### Finding the strain along the line at right angles to a shortest lattice vector under uniaxial stress that gives PtSe2 (single layer) the electron affinity we want

This example shows how to search for the strain along the line at right angles to a shortest lattice vector under uniaxial stress that brings the electron affinity of PtSe2 (single layer) to 4.450 eV, within 0.005 eV. Each run is a PBEsol calculation in VASP. You cannot pick any setting you like, though. A run can be carried out at 0, +1, +2 and +4 % only.

We begin at +2 %, which gives 4.392 eV.

The value is too low, but with only one run we do not yet know which direction to take. A second run at 0 % gives 4.345 eV.

Using a linear estimate based on the last two runs, the target should lie at about +4.5 %. We try +4 %, the nearest available setting, which gives 4.448 eV.

This is within the tolerance, so the search ends here.

The table below lists every run described above, in the order in which they were carried out.

```
strain (%),electron affinity (eV)
2,4.392
0,4.345
4,4.448
```